**Control of density in SnO (litharge) by pressure**

This study identifies, by calculation, the pressure required for the density of SnO (litharge) to equal 7.09 g/cm³ within 0.10 g/cm³. All runs use PBE+D3(BJ) as implemented in the unnamed code. The search is restricted to the discrete settings -1, 0, 0.9, 2.1, 4.5, 9, 15 and 22.5 GPa.

A first run is performed at 0 GPa and gives 6.39 g/cm³. The result to date is too low. It is established that pressure raises the density, so the search continues with 4.5 GPa, for which a value of 7.04 g/cm³ is obtained. The search is complete: 4.5 GPa gives 7.04 g/cm³, meeting the target after two runs.